Calculations with rSCAN in GPAW are used, one candidate at a time, to find which of 14 crystals of the CsCl type has a lattice parameter a of 3.0162 Å to within 0.0400 Å. Each candidate's mean atomic mass is known in advance, as the following table shows.

| candidate | mean atomic mass (u) |
|---|---|
| RbCl | 60.46 |
| VRe | 118.58 |
| AlCu | 45.26 |
| VCr | 51.47 |
| YCu | 76.23 |
| ScAg | 76.41 |
| ZnO | 40.69 |
| ZrOs | 140.73 |
| TiOs | 119.05 |
| YAu | 142.94 |
| GaPd | 88.07 |
| CdAg | 110.14 |
| LaHg | 169.75 |
| CuSi | 45.82 |

For crystals of the CsCl type, earlier results indicate that a higher mean atomic mass usually comes with a larger lattice parameter a. The search uses this as a guide.

1. Starting with ZrOs, the calculation gives 3.2686 Å.
2. With the value too high, CdAg follows, having a lower mean atomic mass of 110.14 u. It gives 3.3420 Å.
3. Against the rule of thumb, CdAg lands further from the target, which shows that mean atomic mass alone does not decide the outcome. The search goes on. With the value too high, YCu follows, having a lower mean atomic mass of 76.23 u. It gives 3.4608 Å.
4. The result for YCu moved away from the target, against the rule of thumb, so mean atomic mass is not all that counts. The search continues. Since the value is too high, a crystal with a lower mean atomic mass is chosen next. This is ZnO, with 40.69 u, and it gives 2.6443 Å.
5. The last two results, joined by a straight line, point to a mean atomic mass of about 56.88 u. With 60.46 u, RbCl comes closest of the remaining candidates. Its result is 3.9150 Å.
6. Linear estimation from the last two results gives a mean atomic mass of about 46.48 u. Of the remaining crystals, CuSi, at 45.82 u, lies nearest, and it yields 2.9859 Å.

The tolerance is satisfied, which identifies this crystal as the one the search was looking for.